I wanted to find, among 9 crystals of space group Pm-3m, one with an elastic constant C11 of 172.8 GPa give or take 10.0 GPa. Each candidate was calculated in turn with PBE in the unnamed plane-wave code.

Earlier calculations give the mean nearest-neighbour distance of each candidate, listed in the table below.

| candidate | mean nearest-neighbour distance (Å) |
|---|---|
| CdSn3Te4 | 3.17 |
| Hf3InN4 | 2.30 |
| MnSn3Te4 | 3.14 |
| YB6 | 1.83 |
| CaNi3C | 2.14 |
| CaB6 | 1.87 |
| Fe4N | 2.05 |
| GaFe3C | 2.04 |
| SrSn3Te4 | 3.25 |

For crystals of space group Pm-3m, earlier results show that those with a larger mean nearest-neighbour distance mostly have a lower elastic constant C11, so I used that to guide the choice. The first candidate is GaFe3C, and its elastic constant C11 comes out as 429.4 GPa. This is too high, so a crystal with a larger mean nearest-neighbour distance is next: CdSn3Te4, with 3.17 Å. It gives 104.6 GPa. That is too low. The next candidate has a smaller mean nearest-neighbour distance. It is Hf3InN4, at 2.30 Å, and it gives 428.8 GPa. A linear estimate from the last two results gives a mean nearest-neighbour distance of roughly 2.99 Å, so I went with MnSn3Te4 (3.14 Å), the closest left, and got 114.1 GPa. Short answer: I didn't find one. Based on the results so far and the rule behind the search, the crystal should have a mean nearest-neighbour distance between 2.30 Å and 3.14 Å, and I have no untried candidate in that range. For reference, the closest was MnSn3Te4 with 114.1 GPa.